Crystals of space group I-42d selected by their maximum zone-centre phonon frequency without LO shift

The aim is to find, among 13 crystals of space group I-42d, a crystal with a maximum zone-centre phonon frequency without LO shift of 358 cm⁻¹, allowing 8 cm⁻¹. Calculations with HSE06 in the unnamed code are done for one candidate after another. The volume per atom of every candidate is already known from earlier calculations and is collected below.

```
candidate  volume per atom (Å³)
ZnGeAs2                   22.78
ZnGeP2                    20.12
GaAuS2                    21.29
ScCuS2                    21.29
ZnGeSb2                   28.65
CaSiAs2                   24.20
GePbP2                    23.80
SiPbP2                    22.44
SnSe2                     33.54
AgInTe2                   34.21
NaAlTe2                   34.03
LiGaS2                    20.03
MgHgTe2                   34.52
```

Within crystals of space group I-42d, earlier results link a larger volume per atom to a lower maximum zone-centre phonon frequency without LO shift in most cases, which offers a guide for the search. For ZnGeP2, the first candidate, the calculated maximum zone-centre phonon frequency without LO shift is 402 cm⁻¹. This is too high, so a crystal with a larger volume per atom is chosen next: ZnGeAs2, with a volume per atom of 22.78 Å³. It gives 279 cm⁻¹. Since the value is too low, we move to a crystal with a smaller volume per atom, namely GaAuS2 at 21.29 Å³. Its result is 359 cm⁻¹. This crystal is therefore the one being looked for, and the search stops.